At which pressure does the lattice parameter a of Hf2Nb3N5 (R-3m) reach 3.1278 Å, within 0.0030 Å? We answer this with r2SCAN calculations in the unnamed code. We can run the calculation only at 0, 5, 10 and 20 GPa.

We start the search at 10 GPa, which gives 3.1216 Å. So far the value is too low. Given that pressure usually shortens the lattice parameters, the search turns to 0 GPa, where the calculation yields 3.1533 Å. With the target enclosed by the runs at 0 GPa and 10 GPa, we choose 5 GPa in between. It yields 3.1368 Å. The search ends without a setting inside the tolerance. The results for 5 GPa and 10 GPa, which are adjacent, bracket the target 3.1278 Å. Of these, 10 GPa comes closest and gives 3.1216 Å. Interpolating linearly between them yields about 8.0 GPa for the target.